# Finding the pressure that gives TiAl (P4/mmm) a chosen density

We want to find the pressure at which TiAl (P4/mmm) has a density of 4.28 g/cm³, give or take 0.01 g/cm³. To do so, we run calculations with LDA in SIESTA 5.4.2. It helps to keep in mind that the calculations cover just 0, 2, 4, 6 and 8 GPa, and nothing beyond these settings.

At 0 GPa, the starting point, the result is 4.04 g/cm³. It is known that pressure raises the density. Because the result obtained so far is too low, the next run uses 4 GPa, and it yields 4.17 g/cm³. If the result changed in a straight line, the target would lie at about 7.4 GPa. The run at 8 GPa, the nearest available setting, gives 4.28 g/cm³. That result lies within the tolerance, and the search ends here, after three runs.